**On the share of Se replaced by S required for a chosen effective hole mass in WSe2 (P6_3/mmc)**

For WSe2 (P6_3/mmc), we seek the share of Se replaced by S that yields an effective hole mass of 0.885 mₑ to within 0.005 mₑ, by means of rev-vdW-DF2 calculations in VASP 6.6.1. No settings other than 0, 12.5, 50, 87.5 and 100 % were included in the calculations.

The first calculation, at 50 %, gives 0.812 mₑ. With the result too low and only one point available, the trend cannot be inferred, so we also calculate at 12.5 %, obtaining 0.882 mₑ. As this matches 0.885 mₑ within the tolerance, the procedure is complete after two runs.